Screening films that contain indium by ionisation energy

Among 12 films that contain indium, which has an ionisation energy of 6.46 eV? We accept a deviation of 0.08 eV. The ionisation energy comes from PBE+D3 calculations in CP2K, one candidate at a time. The geometries come from an earlier relaxation with PBE. From earlier calculations, the candidates have these band gaps:

```json
[
  {"candidate": "In3Sb2P(11-20)", "crystal structure": "P3m1", "film": "9.1 Å", "band gap (eV)": 0.8},
  {"candidate": "Al4InN5(10-10)", "crystal structure": "–", "film": "14 Å, In at the surface", "band gap (eV)": 0.8},
  {"candidate": "AlGaInAs3(010)", "crystal structure": "–", "film": "10 Å, As at the surface", "band gap (eV)": 0.8},
  {"candidate": "InN(11-20)", "crystal structure": "wurtzite", "film": "5.4 Å", "band gap (eV)": 0.4},
  {"candidate": "Al5Ga5In5Sb6As9(010)", "crystal structure": "–", "film": "10 Å, Sb at the surface", "band gap (eV)": 0.3},
  {"candidate": "GaInSb2(11-20)", "crystal structure": "R3m", "film": "9.1 Å", "band gap (eV)": 0.6},
  {"candidate": "GaInBi2(11-20)", "crystal structure": "P3m1", "film": "7.0 Å", "band gap (eV)": 0.4},
  {"candidate": "InCuSe2(110)", "crystal structure": "I-42d", "film": "4.2 Å", "band gap (eV)": 1.2},
  {"candidate": "InCuO2(11-20)", "crystal structure": "R-3m", "film": "5.0 Å", "band gap (eV)": 0.2},
  {"candidate": "AlInO3(11-20)", "crystal structure": "R3c", "film": "5.2 Å", "band gap (eV)": 1.5},
  {"candidate": "AlGaInN3(11-20)", "crystal structure": "P3m1", "film": "6.6 Å", "band gap (eV)": 1.1},
  {"candidate": "AlInS3(10-10)", "crystal structure": "R-3", "film": "7.3 Å", "band gap (eV)": 1.5}
]
```

Among films that contain indium, those with a larger band gap mostly have a higher ionisation energy, according to earlier results. The search follows this.

InCuSe2(110) is tried first. Its ionisation energy is 5.24 eV.

This lies below the target. We move to a larger band gap and pick AlInO3(11-20) (1.5 eV). It gives 6.50 eV.

That matches the target of 6.46 eV. The search ends here.